**Finding a crystal with a target minimum direct gap among crystals that contain silicon**

We search 11 crystals that contain silicon for a minimum direct gap of 5.83 eV, within 0.20 eV, and calculate the minimum direct gap for one candidate at a time with HSEsol in VASP. We first relax all structures with PBE and then carry out the calculations on them. For every candidate, the mean atomic mass is already known. The table shows these values.

| candidate | structure | mean atomic mass (u) |
|---|---|---|
| SnSiO4 | P2 | 35.1 |
| SiGeN2O | Cc | 28.9 |
| ZrSiO4 | F-43m | 30.6 |
| Si2Ge3Sn | I-4m2 | 65.5 |
| TiSi2O6 | C222 | 22.2 |
| CdSiN2 | P3m1 | 42.1 |
| Si5Ge6Sn | P-4m2 | 57.9 |
| HfSiO4 | Cmmm | 45.1 |
| BaSi3GeO9 | P-6c2 | 31.3 |
| SiGe2PbO8 | C2 | 42.4 |
| SiO2 | I-4 | 20.0 |

To choose the next candidate, I rely on earlier results for crystals that contain silicon: those with a higher mean atomic mass mostly have a smaller minimum direct gap.

For the first candidate, ZrSiO4, we obtain 6.48 eV. Since the last value is too high, the next candidate is SnSiO4, with a higher mean atomic mass of 35.1 u. We obtain 4.36 eV. A linear estimate from the last two results points to a mean atomic mass of about 32.0 u. BaSi3GeO9 comes closest among those left, with 31.3 u, and gives 5.87 eV. That is close enough to 5.83 eV, and the search ends with this crystal.